**Finding the strain along [010] under uniaxial stress that gives Ni3Ag2Sn2 (C2/m) a target uniaxial stress**

Target: a uniaxial stress of -0.55 GPa for Ni3Ag2Sn2 (C2/m), within 0.10 GPa. Setting varied: strain along [010] under uniaxial stress. Each run is calculated with PBE in CP2K 2026.2. Calculations can be performed at -1.5, -0.75, +0.75 and +1.5 % only.

The first run, at +0.75 %, gives 0.54 GPa. The current value is too high. Since more stretching needs more tensile stress, the next run uses -1.5 %, which gives -1.00 GPa. From the last two runs, a linear estimate places the target at about -0.84 %. At -0.75 %, the nearest setting available, the result is -0.51 GPa. With this result inside the tolerance, the workflow finishes after three runs.